Which of 11 bismuth-doped crystals has a substitution energy of 0.748 eV, within 0.100 eV? The substitution energy is calculated for one candidate at a time with PET-MAD-S 1.6 in UPET.

Below is the distance to the site's neighbours for every candidate. These values were calculated earlier.

| candidate | crystal structure | defect | mean distance to neighbours (Å) |
|---|---|---|---|
| Si5Ge | C2/m | Bi-doped, cell of 36 atoms | 2.64 |
| WSiGe | Amm2 | Bi-doped, cell of 24 atoms | 2.82 |
| GaIn3GeTe5 | Imm2 | Bi-doped, cell of 30 atoms | 3.03 |
| Si7Sn | Amm2 | Bi-doped, cell of 32 atoms | 2.62 |
| InSnBrO3 | Pmmm | Bi-doped, cell of 24 atoms | 2.31 |
| NbW2CN2 | P-6m2 | Bi-doped, −2.4% biaxial strain in the (0001) plane, cell of 24 atoms | 2.37 |
| PtTeSe | P3m1 | Bi-doped, cell of 27 atoms | 2.77 |
| Cu3AuSn4 | P2/m | Bi-doped, cell of 32 atoms | 2.83 |
| ZnAu2SnTe4 | I-42m | Bi-doped, cell of 32 atoms | 3.00 |
| BAs | zinc blende | Bi-doped, cell of 54 atoms | 2.26 |
| Ge3C | P3m1 | Bi-doped, cell of 32 atoms | 2.60 |

The choice is guided by earlier results for bismuth-doped crystals. In these, a larger distance to the site's neighbours mostly comes with a lower substitution energy.

Starting with Bi-doped Si5Ge gives 1.360 eV. Too high. Bi-doped WSiGe is chosen next for its larger distance to the site's neighbours of 2.82 Å. The result is 2.952 eV. The run for Bi-doped WSiGe went the wrong way. The distance to the site's neighbours evidently does not settle the outcome by itself. A crystal with a larger distance to the site's neighbours is needed because the last value is too high. The choice falls on Bi-doped GaIn3GeTe5 (distance to the site's neighbours 3.03 Å), which gives 0.744 eV. This crystal is the one sought. The search ends.